We have 11 crystals that contain oxygen. We want one with a density of states near the Fermi level of 0.800 states/eV per atom, give or take 0.030 states/eV per atom. Each candidate is calculated in turn with LDA in CP2K 2026.2. The geometries come from an earlier relaxation with PBE+D3(BJ). For each candidate, the mean atomic mass is already known:

```
candidate          mean atomic mass (u)
GaAgSeO (Pmm2)                       68
InAgSeO (Pmm2)                       79
ZnAg2SiO4 (P-3m1)                    47
V2CO2 (I-4m2)                        29
AlAgSeO (Pmm2)                       57
TiClO (Pmmn)                         33
CoO2 (CdI2 type)                     30
CuSnO2 (P4mm)                        54
CoSO (P3m1)                          36
ScAgSeO (Pmm2)                       62
SnO (P4/nmm)                         67
```

We know something from earlier results. In crystals that contain oxygen, the density of states near the Fermi level is mostly lower when the mean atomic mass is higher. The search uses this. We start with ScAgSeO. The result is 0.221 states/eV per atom. The result is too low. V2CO2 has a lower mean atomic mass, namely 29 u. It comes out at 0.783 states/eV per atom. V2CO2 meets the target, with 0.783 states/eV per atom. The search took two runs.